We used VASP 6.6.1 with SCAN to work out which pressure gave RbLuAsI (R3m) a density of 6.312 g/cm³, allowing 0.030 g/cm³ either way. Only the settings 0, 1, 2 and 4 GPa are admissible for the calculations.

To begin with we ran at 1 GPa, and the result was 5.866 g/cm³. Since pressure raises the density, and our value was too low, we went to 2 GPa next. It came out at 6.023 g/cm³.

We drew a straight line through the last two points, which hit the target near 3.8 GPa. We ran at 4 GPa, the closest setting we had, and got 6.307 g/cm³. So we had hit the target within the tolerance and stopped.